This entry records a search over pressure for LaHfNO2 (Pmma). The target is a lattice parameter a of 5.904 Å, within 0.004 Å, and each run is a PBEsol calculation in VASP 6.6.1. The available runs cover 0, 2.5, 5 and 7.5 GPa and nothing in between.

I start at 2.5 GPa and get 5.875 Å. With the value too low, I used what is known from physics: pressure usually shortens the lattice parameters. That pointed me to 0 GPa, and the run gave 5.902 Å. This result meets the target within the tolerance, and two runs were enough.